Goal: a lattice parameter a of 3.520 Å (within 0.002 Å) for Cu (fcc), reached by changing the pressure. Calculations were done with PET-OMAD-S in UPET. Calculations could be set up at 0, 1.5, 3, 4.5 and 6 GPa and at no other settings.

The first run, at 0 GPa, gave 3.564 Å. Because pressure usually shortens the lattice parameters and the last result was too high, the next setting followed directly: 1.5 GPa. Its run gave 3.553 Å. From a linear estimate through the last two runs, the target lay at about 6.0 GPa. We ran the nearest available setting, 6 GPa, and got 3.521 Å. This was close enough to 3.520 Å, which ended the search after three runs.